Goal: find the pressure that brings the lattice parameter a of HfCl3 (P6_3/mcm) to 6.156 Å within 0.010 Å, using r2SCAN+D3(BJ) calculations in GPAW 26.7.0. Only the following settings can be run: 0, 0.5, 1, 1.5 and 2 GPa.

My first setting was 1.5 GPa, which gives 6.102 Å. Status: the value is too low. From physics, pressure usually shortens the lattice parameters. I therefore ran 0.5 GPa next, which returned 6.215 Å.

A linear estimate from the last two points puts the target near 1.02 GPa. I ran the closest setting, 1 GPa, and got 6.153 Å. That meets the target within tolerance. I ended the search after three runs.